**HfS2 (single layer): share of S replaced by Se required for a target band gap**

We seek the share of S replaced by Se at which the band gap of HfS2 (single layer) reaches 0.802 eV within 0.030 eV, using calculations with PBE in PySCF 2.15.1. Runs exist for 0, 16.7, 83.3 and 100 % and for no other setting.

At 16.7 %, the first run yields 1.242 eV. The result is above the target. To find the direction, a second run is made at 100 %, which gives 0.696 eV. From a straight line through the last two results, the target lies at about 84 %. We run at 83.3 %, the nearest setting available, and obtain 0.789 eV. This meets the target within tolerance, which ends the search.

The following table collects all runs from the preceding description, in the order in which they were made.

| share replaced (%) | band gap (eV) |
|---|---|
| 16.7 | 1.242 |
| 100 | 0.696 |
| 83.3 | 0.789 |